## Which of the crystals that contain mercury meets the Debye temperature requirement

Out of 13 crystals that contain mercury, one with a Debye temperature of 142.3 K is wanted, within 3.0 K. The Debye temperature of each candidate is calculated separately, with Stillinger-Weber in LAMMPS 22 Jul 2025.

Below is a table of the candidates and their known mean atomic mass.

| candidate | structure | mean atomic mass (u) |
|---|---|---|
| Hg6SeS5 | P3m1 | 120 |
| Hg4TeSeS2 | Pm | 134 |
| ZnCdHg2Te4 | Pmm2 | 136 |
| Hg4Te3Se | Pmm2 | 158 |
| Hg4Te3Se | I-42m | 158 |
| CdHg3TeS3 | P3m1 | 117 |
| Cd4HgTe3Se2 | Imm2 | 119 |
| ZnHg8Te6S3 | P31m | 141 |
| Hg2TeSe | P-4m2 | 152 |
| Cd3Hg3Te5Se | P3m1 | 138 |
| Zn5Hg2TeS6 | R3m | 75 |
| Hg5SeS4 | I-4m2 | 121 |
| Cd3HgTeSe2S | Cm | 107 |

Among crystals that contain mercury, a higher mean atomic mass has mostly gone together with a lower Debye temperature in earlier results, and the search uses this to choose the next candidate. We start with Hg6SeS5, which gives 195.6 K. The result is above the target. We therefore move to a crystal with a higher mean atomic mass, namely Hg2TeSe (152 u), which gives 149.6 K. This is too high, so the next candidate has a higher mean atomic mass: Hg4Te3Se (Pmm2), whose mean atomic mass is 158 u. It gives 143.2 K. This crystal meets the requirement, and the search ends here.